At which share of Si replaced by B does the distance to the site's neighbours of Si7GeSn2 (Cm) come to 2.1901 Å, within 0.0004 Å? Calculations with GFN1-xTB, carried out in tblite 0.8.0, are used to answer this. Only the settings 0, 3.57, 7.14 and 14.29 % are available for the runs.

A first run is made at 7.14 %. It gives 2.1894 Å.

The value is too low, but the direction in which to move is not yet known. A second run is therefore made at 3.57 %, giving 2.1903 Å.

The target is thus met within the tolerance, and the search concludes after two runs.